This search goes through 10 crystals of space group Pmn2_1 to find one with an effective hole mass of 0.764 mₑ within 0.040 mₑ. The calculations use PBEsol in VASP, one crystal at a time. The following table lists the band gap of each candidate, taken from earlier calculations.

| candidate | band gap (eV) |
|---|---|
| GaCd2AgS4 | 1.0 |
| KLaSiCO6 | 3.7 |
| Li3SbO4 | 2.7 |
| GaAlSb2 | 0.7 |
| Li2CdSnS4 | 1.9 |
| InCd2AgS4 | 0.7 |
| MgGeO2 | 1.0 |
| TiZnCu2S4 | 0.9 |
| AlCd2AgS4 | 1.4 |
| FePI | 0.3 |

In earlier results for crystals of space group Pmn2_1, crystals with a larger band gap were mostly found to have a larger effective hole mass. This is taken into account when selecting the next candidate.

The first candidate is AlCd2AgS4, and its effective hole mass comes out as 0.544 mₑ.

This is too low, so a crystal with a larger band gap is next: Li2CdSnS4, whose band gap is 1.9 eV. It gives 0.744 mₑ.

It matches the target of 0.764 mₑ within the tolerance, and the search stops after two runs.